Using Quantum ESPRESSO and AM05, we search for the strain along [0001] under uniaxial stress at which MgZnO2 (R-3m) reaches a minimum direct gap of 2.91 eV within 0.01 eV. Calculations are available only at the following settings: -3, -2, -1 and 0 %.

The first run, at 0 %, gives 2.85 eV. Here the first result is too low, and it came from an extreme setting. That leaves settings on one side only. Taking -2 % next, we obtain 2.97 eV.

Drawing a straight line through the last two points gives an estimate of about -1.0 %. We run the nearest setting, -1 %, and get 2.91 eV. With this result inside the tolerance, the search ends after three runs.

All of the runs discussed in the steps above are summarised in the table that follows, in the order they were made.

```
strain (%)  minimum direct gap (eV)
0                              2.85
-2                             2.97
-1                             2.91
```